**Worked example: the biaxial strain in the (001) plane at which Nb3Ni4WSi4 (Pm) reaches a given density**

Here the biaxial strain in the (001) plane is varied until the density of Nb3Ni4WSi4 (Pm) lies within 0.01 g/cm³ of 8.70 g/cm³. Every run uses PET-MAD-S 1.6 and the program UPET. The calculations can be carried out only at the following settings: -2.4, -1.6, -0.8 and 0 %.

Starting at 0 %, the result is 8.54 g/cm³. As the current value is too low and stretching a crystal usually lowers its density, the search moves to -1.6 %. This gives 8.70 g/cm³. This is within the tolerance, so the search stops here.